This section determines the biaxial strain in the (0001) plane for which Ta4VWC6 (P3m1) has a volume per atom of 10.39 Å³, with a tolerance of 0.02 Å³. The calculations were done with CP2K at the rev-vdW-DF2 level. Only the settings -3.6, -2.4, -1.2 and 0 % can be run.

At -3.6 %, the calculated value is 10.11 Å³.

Stretching a crystal usually gives it more volume, and the value so far is too low. The next run accordingly uses -2.4 % and yields 10.26 Å³.

A straight line through the last two runs reaches the target at about -1.4 %. The nearest available setting is -1.2 %, which gives 10.40 Å³.

This meets the target of 10.39 Å³ within the tolerance, and the search stops here.

All runs are summarised below in the order of execution.

```json
[
  {"strain (%)": -3.6, "volume per atom (Å³)": 10.11},
  {"strain (%)": -2.4, "volume per atom (Å³)": 10.26},
  {"strain (%)": -1.2, "volume per atom (Å³)": 10.40}
]
```